## Tuning the volume per atom of Ta2C (CdI2 type) by biaxial strain in the (0001) plane

The goal is a volume per atom of 13.1 Å³ for Ta2C (CdI2 type), within 0.1 Å³. The setting varied is the biaxial strain in the (0001) plane. Calculations use PBEsol in the unnamed plane-wave code. Calculations are restricted to the settings -3.6, -2.4, -1.2 and 0 %.

Run one uses 0 %. It yields 13.6 Å³. The current value is too high. It is known that stretching a crystal usually gives it more volume. The search therefore moves to -1.2 %, which gives 13.4 Å³. The last step went in the right direction but not far enough. The next run goes further, to -2.4 %. It gives 13.2 Å³. This value lies within the tolerance. The search is complete after three runs.

The table below lists all runs described above, in the order in which they were made.

```json
[
  {"strain (%)": 0, "volume per atom (Å³)": 13.6},
  {"strain (%)": -1.2, "volume per atom (Å³)": 13.4},
  {"strain (%)": -2.4, "volume per atom (Å³)": 13.2}
]
```